Searching crystals of space group Pm that contain nitrogen for a chosen band gap

We looked among 13 crystals of space group Pm that contain nitrogen for one whose band gap came to 1.898 eV, within 0.100 eV, calculating one candidate after another with PW91 in GPAW. The structures used here had first been relaxed with PBEsol. The mean atomic mass was already known for every candidate, as the table below lists.

| candidate | mean atomic mass (u) |
|---|---|
| AlGa2As2N | 55.0 |
| In2AsN | 79.6 |
| Si3GeSn2N8 | 36.2 |
| B4AsPN2 | 22.1 |
| Ga2AsN | 57.1 |
| Ga2InBN4 | 40.1 |
| Al2AsN | 35.7 |
| Si5GeN8 | 23.2 |
| Al2Ga4As5N | 60.1 |
| ZrSi4GeN8 | 27.7 |
| AlGa2N3 | 34.7 |
| GaAlN2 | 31.2 |
| Na2Li2ScNbN4 | 25.4 |

Previous calculations on crystals of space group Pm that contain nitrogen had shown a tendency for the band gap to be smaller when the mean atomic mass was higher. That tendency guided which candidate came next.

AlGa2As2N was calculated first. Its band gap came to 0.000 eV. That was too low, so the next candidate had a lower mean atomic mass: GaAlN2, with 31.2 u. It gave 1.862 eV. The match was close enough to 1.898 eV, and the search among the crystals ended with this one.